Which strain along [001] under uniaxial stress gives B2PN (P-4m2) a minimum direct gap of 1.289 eV, within 0.006 eV? Calculations with G0W0@PBEsol in VASP will tell us. One thing to keep in mind is that the structures were relaxed beforehand with a different method, r2SCAN. Before guessing, remember that the setting can only be -1, -0.5, 0, +0.5 and +1 %, because those are the runs we are able to do.

Our first run is at 0 %, and it returns 1.327 eV. Higher than we want. A single run can't show the direction, so we take +0.5 % next and get 1.350 eV. If the change were linear, the target would be at about −0.83 %. Nearest to that is −1 %, and the run there gives 1.272 eV. A straight line through the last two runs hits the target at about −0.67 %. The nearest available setting is −0.5 %, and there we get 1.304 eV. Between −1 % and −0.5 % the result crosses 1.289 eV, but those are neighbouring settings and neither lands within the tolerance. We stop here. The best we have is −0.5 %, giving 1.304 eV, and a linear estimate puts the crossing at about −0.73 %.